To find the thickness of a hydrogen-capped film with (11-20) faces that brings the band gap of Si2GeSn (R3m) to 1.03 eV (within 0.05 eV), I ran a series of PBEsol calculations with VASP 6.6.1. For this one, runs can be done at 4.1, 6.1, 8.1 and 10.2 Å and nowhere in between.

At 10.2 Å the result is 0.85 eV.

Since the opening run sat at an extreme of the available settings and fell short, there is only one direction left to go. The next choice is therefore 8.1 Å, which gives 1.03 eV. That meets the target within the tolerance, and the search ends here.